# Finding the biaxial strain in the (0001) plane that gives TiPbCl6 (R3) a desired volume per atom

To find out which biaxial strain in the (0001) plane gives TiPbCl6 (R3) a volume per atom of 27.4 Å³, within 0.1 Å³, we carry out a series of rev-vdW-DF2 calculations in VASP. Calculations are available only at the following settings: 0, +1, +2 and +3 %.

The search opens with a run at 0 %, which gives 27.1 Å³. With the result too low, we can rely on a simple physical fact: stretching a crystal usually gives it more volume. The setting that this suggests next is +1 %, and it gives 27.5 Å³. This is close enough to 27.4 Å³ to end the search, which took two runs in total. Exactly 27.4 Å³ would correspond, by interpolation between the runs, to about +0.75 %.